Change in volume per atom as a selection criterion for point defects in crystals that contain tellurium

The task is to find, among 11 point defects in crystals that contain tellurium, one with a change in volume per atom of 7.640 % to within 0.200 %. Candidates are calculated one by one with CHGNet 0.3.0 in the chgnet package.

The following table gives, for each candidate, the distance to the site's neighbours as found in earlier calculations.

| candidate | crystal structure | defect | mean distance to neighbours (Å) |
|---|---|---|---|
| Ag2Te | P2_1/c | 6.25% Pb | 3.2990 |
| LiTeH | Pmc2_1 | 25% P | 1.4455 |
| ZnCu2GeTe4 | I-4 | 12.5% Co, +0.8% biaxial strain in the (001) plane | 2.4192 |
| Sn4Te2SeS5 | Cm | 25% I | 3.3369 |
| MgTe | wurtzite | Se-doped, cell of 36 atoms | 2.6178 |
| Cd2Hg3Te3Se2 | Cm | Sb-doped, cell of 30 atoms | 2.7953 |
| PbTe | rock salt | Sn-doped, cell of 32 atoms | 3.2198 |
| Ga2CdTe4 | I-4 | Cu-doped, cell of 35 atoms | 2.5848 |
| Ca4Te3Se | Pm-3m | Pb-doped, cell of 32 atoms | 3.2435 |
| ZnAg2SiTe4 | I-4 | Ga-doped, cell of 40 atoms | 2.6644 |
| Cd5Te4S | R3m | I-doped, cell of 30 atoms | 3.1846 |

Earlier results for point defects in crystals that contain tellurium show that those with a larger distance to the site's neighbours mostly have a larger change in volume per atom. This guides the choice of candidate.

1. Starting with Sn-doped PbTe, one obtains -0.518 %.
2. The result falls short of the target. The next candidate is therefore Ag2Te with 6.25% Pb, whose distance to the site's neighbours is larger at 3.2990 Å, and it yields 7.660 %.

The result falls within the tolerance of the target, so this is the crystal being sought.